The effective electron mass of SrHfAl2O6 (R32) should reach 0.795 mₑ, within 0.007 mₑ. The pressure needed for this is found from PBEsol calculations in Quantum ESPRESSO. Calculations are available only at the following settings: 0, 4, 8 and 16 GPa.

The search begins at 0 GPa, with a result of 0.644 mₑ. Because the first setting lay at the limit of the range and the value came out too low, only one side is left to search. The run at 4 GPa gives 0.677 mₑ. A straight line through the two latest runs gives about 18.3 GPa. Rounded to the nearest setting, 16 GPa, the run yields 0.792 mₑ. The value falls inside the tolerance around the target, 0.795 mₑ, and the search ends.

The following table gives every run in order of execution.

| pressure (GPa) | electron mass (mₑ) |
|---|---|
| 0 | 0.644 |
| 4 | 0.677 |
| 16 | 0.792 |